Among 12 crystals of space group Cm, one with a band gap of 0.51 eV ± 0.10 eV is to be found. r2SCAN calculations in GPAW 26.7.0 are made for one candidate at a time.

From earlier calculations, the following values of formation energy are available for the candidates:

\begin{tabular}{lr}
\hline
candidate & formation energy (eV/atom) \\
\hline
YScAsTe & -1.6412 \\
LaAl2Bi5O12 & -2.0280 \\
Ga4As3P & -0.4656 \\
Cu6SeS5 & -0.2802 \\
LuNb2AlO8 & -3.1665 \\
Zn3CdHg2Se6 & -0.6133 \\
TaNb3As2P2 & -0.9208 \\
GeSn3C2 & 0.6954 \\
Ge7Te3Se3S & -0.0925 \\
Mg3Zn2Se2S3 & -1.3127 \\
Zn3HgTe3Se & -0.5076 \\
Al4Co2Ni & -0.4290 \\
\hline
\end{tabular}

Previous calculations on crystals of space group Cm mostly show a smaller band gap for those with a higher formation energy. The search was guided accordingly.

Mg3Zn2Se2S3 is calculated first, and its band gap comes out as 2.93 eV.

Since the value is too high, a higher formation energy is looked for. GeSn3C2 (0.6954 eV/atom) is chosen and gives 0.00 eV.

Fitting a straight line to the last two results gives a formation energy of about 0.3459 eV/atom. So Ge7Te3Se3S is next, at -0.0925 eV/atom. Its result is 0.49 eV.

The search is complete at this point. The crystal sought is this one, found after three runs.